Finding a suitable density among crystals that contain tungsten

Which of 12 crystals that contain tungsten has a density of 6.0 g/cm³, to within 0.4 g/cm³? We calculate the density for one candidate at a time, using mBEEF in VASP. The table below lists the mean atomic mass of each candidate, which is already known.

| candidate | mean atomic mass (u) |
|---|---|
| Nb4WC2N3 (P-6m2) | 62.2 |
| Al5W (P6_322) | 53.1 |
| Cu7W (Fm-3m) | 78.6 |
| TaAl2W5 (P-4m2) | 144.3 |
| NbWMo2 (P4/mmm) | 117.2 |
| TiAl2W5 (P-4m2) | 127.6 |
| TaNbWC3 (P3m1) | 82.3 |
| Al10WMo (P321) | 45.8 |
| SrWS4 (I4_1/a) | 66.6 |
| RuWO4 (I4_1md) | 58.2 |
| Al2W5Mo (P-4m2) | 133.6 |
| W3P2N (P-62c) | 104.6 |

Among crystals that contain tungsten, a higher mean atomic mass has mostly gone with a higher density in earlier results, and this helps us decide what to try next.

Our first calculation is for RuWO4, and it gives 8.8 g/cm³.

Since the value is too high, we look for a lower mean atomic mass. Al10WMo has 45.8 u, and its result is 5.1 g/cm³.

A straight line through the last two results puts the target at a mean atomic mass of about 48.8 u. Of the crystals left, Al5W comes nearest, with 53.1 u, and it gives 5.9 g/cm³.

The result is near enough to 6.0 g/cm³, and this crystal is the one we wanted.